To find the biaxial strain in the (001) plane for which the volume per atom of CuAsS (Pnma) equals 19.43 Å³ within 0.02 Å³, we run a series of r2SCAN calculations in VASP 6.6.1. The calculations are limited to a fixed set of settings, namely -1, 0, +1 and +2 %.

We start at +2 %, which gives 19.59 Å³. So far the value is too high. Since stretching a crystal usually gives it more volume, the next run moves to the side that this points to, with 0 %, and gives 19.26 Å³. From a linear estimate based on the last two runs, the target lies at about +1.0 %. Running at +1 %, the nearest available setting, yields 19.43 Å³. Since this lies within the tolerance, no further runs are needed.